Tuning the density of Si (diamond) by share of Si replaced by C

At which share of Si replaced by C does the density of Si (diamond) reach 3.442 g/cm³, within 0.050 g/cm³? Calculations with LDA in CP2K answer this. Calculations can be done at 0, 25, 50, 75 and 100 % and at no other setting.

Starting at 100 %, the result is 3.615 g/cm³. A value that is too high at the outermost setting leaves a single direction open. The search therefore continues with 75 % and obtains 3.435 g/cm³.

This is within the tolerance, and the search ends. Interpolation between the runs places an exact value of 3.442 g/cm³ at about 76.0 %.